The question here is which of 9 crystals of space group P3m1 has a band gap of 0.876 eV, within 0.060 eV. The band gap is calculated with PBEsol in FLEUR, one candidate at a time. These values were computed on structures that had already been relaxed with LDA. Below, each candidate is listed with its mean atomic mass, which was known beforehand.

| candidate | mean atomic mass (u) |
|---|---|
| GeSn6C5 | 70.4 |
| Cd2TeSe | 107.8 |
| Zn2TeSe | 84.3 |
| ScInN2 | 46.9 |
| GaInSb2 | 107.0 |
| Hg2TeSe | 151.9 |
| MgZn2S3 | 41.9 |
| InNiCu | 79.0 |
| Si2SnPb | 95.5 |

Among crystals of space group P3m1, a higher mean atomic mass has mostly gone with a smaller band gap in earlier results. That helped decide which candidate to try.

First came GaInSb2. Its band gap came out at 0.000 eV. That is too low, so the next candidate has a lower mean atomic mass: GeSn6C5, with 70.4 u. It gave 0.000 eV. Since the result is below the target, I moved to a lower mean atomic mass and took MgZn2S3 (41.9 u), which gave 2.409 eV. A linear estimate from the last two results points to a mean atomic mass of about 60.0 u. I took ScInN2, the nearest of those left with 46.9 u, and got 1.540 eV. To answer your question: we did not find a match. The rule guiding the search, together with what we have computed, puts the mean atomic mass of the wanted crystal somewhere from 46.9 u to 70.4 u. None of the candidates we have not yet tried lies in that window. The nearest result was that of ScInN2, with 1.540 eV.